With r2SCAN in VASP 6.6.1, the ionisation energy of 13 films that contain sulfur is calculated in turn to find one within 0.1 eV of 4.3 eV.

Known values of band gap from earlier calculations:

```
candidate           crystal structure    film  band gap (eV)
Lu2S3(0001)                      R-3c   9.0 Å            2.9
Zn3SO2(110)                    Cmc2_1   5.1 Å            2.5
BeS(110)                  zinc blende  10.3 Å            3.4
MgNb2S4(001)                     Pnnm   8.4 Å            0.2
MgZn4SeS4(11-20)                  R3m   7.7 Å            3.0
BiSI(010)                        Pnma   6.3 Å            1.8
Pb4TeSeS2(100)                   C2/m  14.0 Å            1.5
Mg4Se3S(11-20)                  P-6m2   4.5 Å            3.2
Zn3TeSeS(100)                    Imm2   4.0 Å            2.4
Zn2Cd3Se2S3(11-20)                R3m   8.1 Å            2.1
HgS(110)                  zinc blende   4.2 Å            1.5
Mg2SeS(110)                    P4/mmm  10.6 Å            3.1
Zn2BeSeS2(010)                   Imm2  22.2 Å            3.2
```

In earlier results for films that contain sulfur, band gap and ionisation energy mostly rise together, a larger band gap coming with a higher ionisation energy. The next candidate is chosen accordingly.

The search starts with BeS(110): 6.8 eV.

The value is too high, so Pb4TeSeS2(100) is tried next for its smaller band gap of 1.5 eV. It gives 5.5 eV.

This is above the target. A candidate with a smaller band gap should help, and MgNb2S4(001) has one, at 0.2 eV. Its result is 4.3 eV.

Being close enough to 4.3 eV, this crystal ends the search.